Calculations at the PBEsol level in VASP 6.6.1 were used to locate the biaxial strain in the (010) plane at which Ba2ScTaO6 (Pmm2) attains a mean nearest-neighbour distance of 2.1439 Å, to within 0.0010 Å. Runs can be carried out only at -3, -2, -1 and 0 %, with no intermediate settings.

We began at 0 %, which yields 2.1554 Å. With the current value too high, the choice of the next setting follows from the fact that stretching a crystal usually moves its atoms apart. Accordingly, −1 % is calculated next and yields 2.1532 Å. The last step went in the right direction but not far enough, so we continued further to −3 %, which gives 2.1350 Å. From a straight line through the last two points, the target should lie at roughly −2.0 %. The run at −2 %, the nearest setting available, yields 2.1440 Å. The result lies close enough to 2.1439 Å to fall within the tolerance, and no further runs are needed.